For Sn3N4 (Fd-3m), the pressure is sought at which the lattice parameter a equals 8.831 Å to within 0.008 Å. The runs use LDA in CP2K. Calculations can be done at 0, 3, 6, 9 and 12 GPa and at no other setting.

At 9 GPa, the first run gives 8.806 Å.

It is known that pressure usually shortens the lattice parameters. With the current value too low, the search continues at 3 GPa, which yields 8.891 Å.

The last two runs, joined by a straight line, point to about 7.2 GPa. At 6 GPa, the nearest setting available, the result is 8.847 Å.

No available setting meets the target. The target of 8.831 Å falls between the results of the neighbours 6 GPa and 9 GPa, neither of which is close enough, and the nearer one is 6 GPa at 8.847 Å. Linear interpolation places the target at about 7.2 GPa.

For reference, the runs are listed below in the sequence in which they were performed.

```
pressure (GPa)  a (Å)
9               8.806
3               8.891
6               8.847
```